The search described below seeks the pressure at which MgSnO2 (P4mm) has a band gap of 1.06 eV, within 0.05 eV, with every run done with PBE+D3(BJ) in ABINIT. Runs are available at 0, 1, 2 and 4 GPa and at no other settings, which means the setting in question can only be one of these.

The first run, at 0 GPa, gives 1.50 eV. The first run sat at one end of the available settings, and its value came out too high. That left settings on one side only, so the search moved to 1 GPa, which gave 1.32 eV. A linear estimate from the last two results places the target near 2.4 GPa. The closest setting available is 2 GPa, where the value is 1.15 eV. The result moved toward the target without reaching it, so the search goes on to 4 GPa, where the value is 0.90 eV. The search ended without a setting inside the tolerance. Between the neighbouring settings 2 GPa and 4 GPa, the results bracket 1.06 eV, yet both miss it by too much. The closest is 2 GPa with 1.15 eV, while linear interpolation places the target near 2.7 GPa.